## Finding a wanted defect formation energy among tungsten vacancies

Among 9 tungsten vacancies, we look for a defect formation energy of 5.31 eV, give or take 0.06 eV. The candidates are calculated one after another using PBE+D3(BJ) in GPAW 26.7.0. For each candidate, the outward shift of the neighbours is known from earlier calculations and appears below.

<table>
<tr><th>candidate</th><th>crystal structure</th><th>defect</th><th>mean outward shift of neighbours (Å)</th></tr>
<tr><td>TaNbW2Se8</td><td>P-6m2</td><td>W vacancy, cell of 35 atoms</td><td>0.01</td></tr>
<tr><td>TaWS4</td><td>P-6m2</td><td>W vacancy, cell of 23 atoms</td><td>0.04</td></tr>
<tr><td>WMoO4</td><td>P-6m2</td><td>W vacancy, cell of 23 atoms</td><td>0.07</td></tr>
<tr><td>W4TeS7</td><td>P3m1</td><td>W vacancy (site 3 of 4), cell of 35 atoms</td><td>0.00</td></tr>
<tr><td>W2SeS3</td><td>P-3m1</td><td>W vacancy (next to 3 S and 3 Se), cell of 35 atoms</td><td>-0.03</td></tr>
<tr><td>W4Se3S5</td><td>Pm</td><td>W vacancy (site 2 of 4), cell of 23 atoms</td><td>-0.03</td></tr>
<tr><td>W4TeSe7</td><td>P3m1</td><td>W vacancy (site 2 of 4), cell of 35 atoms</td><td>-0.02</td></tr>
<tr><td>WMoTeS3</td><td>P3m1</td><td>W vacancy, cell of 23 atoms</td><td>-0.04</td></tr>
<tr><td>WMoSe2S2</td><td>P-6m2</td><td>W vacancy, cell of 23 atoms</td><td>0.02</td></tr>
</table>

Earlier results for tungsten vacancies show that those with a larger outward shift of the neighbours mostly have a higher defect formation energy. We use this to guide the choice.

The first candidate is the W vacancy in TaWS4, with a defect formation energy of 6.34 eV.

Too high. We move to the W vacancy in W4TeS7, whose outward shift of the neighbours is smaller at 0.00 Å, and get 5.96 eV.

Since the result is above the target, we pick a crystal with a smaller outward shift of the neighbours, namely the W vacancy in W2SeS3 (-0.03 Å). It gives 5.28 eV.

That meets the target of 5.31 eV, and this crystal is the one we were after.